# Refractive index among crystals that contain gallium

The task is to find, among 11 crystals that contain gallium, one with a refractive index of 2.55, within 0.05. Candidates are calculated one by one with PBE in VASP.

Earlier calculations give the minimum direct gap for each candidate. The values are listed below.

```
candidate  structure  minimum direct gap (eV)
ScGa2N3       P6_3mc                     2.08
GaBiO3      P6_3/mmc                     1.78
CsGaF4         I-4m2                     5.55
Al2GaAs2P      I-4m2                     1.30
Ga3InO6           R3                     1.97
Al7GaN8           Pm                     3.69
ScAl2GaN4         Cm                     3.15
Ga2O3           C2/m                     2.02
LiMg6GaO8     P4/mmm                     2.90
MgAlGaO4         R3m                     2.77
AlGa2P3       Cmc2_1                     1.62
```

We rely on a trend seen in crystals that contain gallium. There, the refractive index is mostly lower when the minimum direct gap is larger. The trend applies only to crystals that contain gallium.

1. The first candidate is CsGaF4. Its refractive index comes out at 1.41.
2. Since the result is too low, the next choice is LiMg6GaO8, with a smaller minimum direct gap of 2.90 eV. The calculation gives 1.85.
3. Below target. We move to a smaller minimum direct gap and calculate Al2GaAs2P, at 1.30 eV. This gives 3.21.
4. The last two results, joined by a straight line, suggest a minimum direct gap of about 2.08 eV. Next is ScGa2N3, whose minimum direct gap of 2.08 eV comes nearest. It gives 2.54.

This crystal meets the target. No further candidates are needed.